# A step-by-step screen of crystals that contain aluminium for a wanted maximum instantaneous d-shell moment

Our question is which of 14 crystals that contain aluminium has a maximum instantaneous d-shell moment of 1.01 μB, allowing a tolerance of 0.05 μB. We calculate the maximum instantaneous d-shell moment with PBEsol+DMFT in w2dynamics, one candidate after another. Before these calculations, the crystal structures had already been relaxed with a different method, r2SCAN. The calculations assume a paramagnet at 600 K.

We can draw on earlier calculations here, since they give the maximum lasting d-shell moment of every candidate. The table that follows summarizes them.

```
candidate    structure  max. lasting moment of a d shell (μB)
Al10WMo           P312                                   0.07
MnAlCdAgO4         I-4                                   4.81
Ti2AlW          P4/mmm                                   0.11
TiAlWC           P-3m1                                   0.04
Ta3NbAl12        Im-3m                                   0.18
TiNbAl6         P4/mmm                                   0.19
Al2Ru             Cmcm                                   0.09
Al2Ni2CuAg5         Pm                                   0.42
AlGaRu2        Heusler                                   0.15
ZrAlNi2       P6_3/mmc                                   0.03
TiAl2Ru          F-43m                                   0.04
Al3Fe4          I4/mmm                                   1.56
HfAl2Ru          F-43m                                   0.04
TiAl            P4/mmm                                   0.31
```

A helpful pattern comes from earlier results for crystals that contain aluminium: when the maximum lasting d-shell moment is larger, the maximum instantaneous d-shell moment is mostly larger too. We use this to decide where to look. The first candidate is HfAl2Ru, and the calculation gives a maximum instantaneous d-shell moment of 1.47 μB. Since the result is too high, the next candidate should have a smaller maximum lasting d-shell moment. ZrAlNi2, at 0.03 μB, gives 1.01 μB. That is close enough to 1.01 μB, which makes this crystal the one we wanted. We needed two runs to find it.